### Search over pressure for the target volume per atom of WSiO5 (I4mm)

At which pressure does the volume per atom of WSiO5 (I4mm) reach 14.4 Å³, within 0.1 Å³? We answer this with PBEsol calculations in GPAW. The search is limited to the settings 0, 5, 10, 15 and 20 GPa.

A first run at 0 GPa returns 14.8 Å³.

The value so far is too high. Since pressure lowers the volume per atom, the search moves to 5 GPa, which gives 14.4 Å³.

The target of 14.4 Å³ is met within the tolerance, so no further run is needed.